Which of 14 crystals of two elements has a band gap of 1.9 eV, within 0.2 eV? We calculated the band gap for one candidate at a time with PBE+D3 in CP2K. Relaxation of the structures had been done with PBEsol ahead of these runs.

The mean atomic mass is already known for each candidate:

```
candidate         mean atomic mass (u)
Ga2O3 (C2/m)                     37.49
LuF3 (P-3c1)                     57.99
KCl (rock salt)                  37.27
In2S (Pn-3m)                     87.23
Ba3Sr (Fm-3m)                   124.90
BaSb2 (Pa-3)                    126.95
Te2Se7 (P1)                      89.78
BaSi2 (P6/mmm)                   64.50
Si3N4 (I-43d)                    20.04
LiZn (CsCl type)                 36.16
Ga2S3 (R-3c)                     47.13
SiO2 (I4_1/amd)                  20.03
GaN (wurtzite)                   41.87
AlCu (CsCl type)                 45.26
```

Earlier results for crystals of two elements suggest that the band gap is mostly smaller where the mean atomic mass is higher, and the search uses this as a guide.

The search starts with In2S, giving 0.0 eV.

The value is too low, so the next candidate, BaSi2, has a lower mean atomic mass (64.50 u). It yields 0.0 eV.

That is too low, so next is a crystal with a lower mean atomic mass: GaN, at 41.87 u. It gives 1.9 eV.

This is the crystal sought, so the search ends here.